Among 13 crystals that contain carbon, one with a band gap within 0.2 eV of 1.9 eV is sought. Calculations with r2SCAN+D3(BJ) in VASP are run for one candidate at a time. All structures were first relaxed with PBEsol, and these relaxed structures were used here. Already available for all candidates is the mean atomic mass, given in this table.

```
candidate  structure  mean atomic mass (u)
SiGeSnCO8       Imm2                 29.95
GeSn2C          P3m1                 80.52
Si4GeC          Imm2                 32.83
CO2            P2_13                 14.67
GePb2C          P3m1                124.76
Si2GeC          P3m1                 35.20
Si2GeC           R3m                 35.20
ZnCdC2O6         R-3                 29.78
GeSn4C          Imm2                 93.25
Al2CS           P3m1                 24.51
Si2PbC3         P3m1                 49.90
Sn5PbC6         P3m1                 72.73
Si5PbC6         P3m1                 34.97
```

The choice of candidates follows a pattern seen in earlier results for crystals that contain carbon: a higher mean atomic mass mostly comes with a smaller band gap.

The first candidate is CO2, and its band gap comes out as 4.6 eV. Too high. The search turns to Sn5PbC6, whose mean atomic mass of 72.73 u is higher, and finds 0.6 eV. The last two results, joined by a straight line, point to a mean atomic mass near 53.86 u. Next is Si2PbC3, whose mean atomic mass of 49.90 u is the closest remaining. The result is 0.7 eV. The result falls short of the target. Moving to a lower mean atomic mass, the next candidate is Al2CS (24.51 u), which gives 2.0 eV. Here the search is complete. This is the crystal that matches 1.9 eV.